Screening sheets that contain tungsten for a target minimum direct gap

Which of 11 sheets that contain tungsten reaches a minimum direct gap of 1.88 eV within 0.03 eV? We answer this by calculating each candidate in turn with PBE+D3(BJ) in GPAW. The table below lists the mean nearest-neighbour distance of every candidate from earlier calculations.

| candidate | form | mean nearest-neighbour distance (Å) |
|---|---|---|
| WSeS | parallel, Se over W | 2.4538 |
| WMoS4 | 4 layers | 2.4032 |
| WMo3Se4S4 | single layer | 2.4458 |
| W2TeSe3 | single layer | 2.5664 |
| WTeSe | parallel, Te over W | 2.6032 |
| W3TeS5 | single layer | 2.4442 |
| W2Mo2TeSe7 | 2 layers | 2.5442 |
| W4TeS7 | single layer | 2.4357 |
| ZnWO4 | single layer | 1.8565 |
| WMoTe4 | single layer | 2.7347 |
| W2MoSe2S4 | single layer | 2.4319 |

Earlier results for sheets that contain tungsten show that those with a larger mean nearest-neighbour distance mostly have a smaller minimum direct gap. This guides the choice of candidates.

WMoTe4 comes first and gives 1.16 eV. Since the value lies below the target, we choose a smaller mean nearest-neighbour distance and calculate W2Mo2TeSe7 (2.5442 Å), which gives 1.26 eV. The result falls short of the target. We therefore pick WMoS4, whose mean nearest-neighbour distance is smaller at 2.4032 Å, and obtain 1.53 eV. Too low. The next candidate, ZnWO4, has a smaller mean nearest-neighbour distance (1.8565 Å) and yields 3.68 eV. The search rule, applied to the results so far, puts the mean nearest-neighbour distance of the wanted crystal between 1.8565 Å and 2.4032 Å. No remaining candidate has a mean nearest-neighbour distance in that window, so the screening stops here. The nearest value comes from WMoS4, with 1.53 eV.